# Finding a crystal with a set density of states near the Fermi level among crystals of space group Imm2 that contain nitrogen

Candidates: 10 crystals of space group Imm2 that contain nitrogen. Target density of states near the Fermi level: 0.335 states/eV per atom, within 0.008 states/eV per atom. Method: r2SCAN in the unnamed plane-wave code, one candidate at a time. The geometries are PBE-relaxed.

For every candidate, the mean atomic mass is already known:

```
candidate   mean atomic mass (u)
ZrHf2Nb2N5                 70.41
TiNb3N4                    47.83
Hf2TiCN2                   74.15
ZrNb2Mo2N5                 53.90
Ti3MoN2                    44.59
TaNb2CN2                   67.80
ZrHfTiN3                   59.93
Nb2CN                      52.96
In5AsN4                    70.50
ZrNb2Ru2N5                 54.92
```

For crystals of space group Imm2 that contain nitrogen, mean atomic mass and density of states near the Fermi level tend to move in opposite directions. Earlier results show a higher mean atomic mass mostly paired with a lower density of states near the Fermi level. This steers the choice.

The opening candidate, Nb2CN, yields 0.501 states/eV per atom.

That is too high. The next candidate has a higher mean atomic mass: TaNb2CN2, at 67.80 u. It gives 0.295 states/eV per atom.

Too low. ZrHfTiN3, with a lower mean atomic mass of 59.93 u, comes next. It yields 0.386 states/eV per atom.

The search is complete, with three runs made in total. It did not find the wanted crystal. Its mean atomic mass should be between 59.93 u and 67.80 u, judging by the results and the search rule. The untried candidates all lie outside that range. TaNb2CN2's result of 0.295 states/eV per atom was the closest.